# Finding the strain along [110] under uniaxial stress that gives ZrHfN2F2 (P-4m2) a chosen minimum optical phonon frequency

At which strain along [110] under uniaxial stress does the minimum optical phonon frequency of ZrHfN2F2 (P-4m2) come to 99.60 cm⁻¹, within 1.00 cm⁻¹? This is answered with PBEsol in Quantum ESPRESSO 7.5. The available runs are limited to 0, +1, +2 and +3 %.

A first run is made at 0 %. The result is 112.06 cm⁻¹. Too high a result at the end of the range leaves only one direction open. The first run gave such a result. The next run therefore uses +1 %. It yields 106.29 cm⁻¹. By a linear estimate from the last two runs, the target lies at about +2.2 %. The next run is at +2 %, the closest setting. It gives 99.82 cm⁻¹. The target is met at +2 %, with 99.82 cm⁻¹. In total, three runs were made.